One candidate at a time, the minimum direct gap of 8 crystals that contain bromine is calculated with r2SCAN+D4 in VASP 6.6.1 until one comes to 1.471 eV, within 0.070 eV. Before these calculations, all structures were relaxed with r2SCAN+D3(BJ). The following table gives the known mean atomic mass of every candidate.

| candidate | mean atomic mass (u) |
|---|---|
| Cd3Br4Cl2 (P-1) | 81 |
| BiTeBr (Pnma) | 139 |
| BiSBr (Pnma) | 107 |
| BiBrO (Pnma) | 102 |
| BiSeBr (Pnma) | 123 |
| SbBr3 (R-3) | 90 |
| SiBr4 (P2_1/c) | 70 |
| C5Br4 (P2_1/c) | 42 |

In earlier results for crystals that contain bromine, the minimum direct gap is mostly smaller when the mean atomic mass is higher. This is used to choose the next candidate. The first candidate is SbBr3, with a calculated minimum direct gap of 2.897 eV. The result exceeds the target. Next is a crystal with a higher mean atomic mass, BiTeBr (139 u), which gives 1.487 eV. This is the crystal that was looked for, after two runs.